The aim is to find the biaxial strain in the (001) plane at which ZrHfO4 (Pc) has a volume per atom of 11.192 Å³, to within 0.010 Å³. Runs are made with r2SCAN in the unnamed code. Only the following settings can be run: -1, -0.5, 0, +0.5 and +1 %.

At 0 % the result is 11.258 Å³.

The value so far is too high. Since stretching a crystal usually gives it more volume, the next setting should lie on the side that corrects this, so the next run uses −1 %. It gives 11.110 Å³.

The linear estimate from the last two runs is about −0.45 %. The nearest setting that can be used is −0.5 %. It gives 11.185 Å³.

The result falls within the tolerance. No further runs are needed.

The following table sets out each of these runs in the order in which it was made.

| strain (%) | volume per atom (Å³) |
|---|---|
| 0 | 11.258 |
| −1 | 11.110 |
| −0.5 | 11.185 |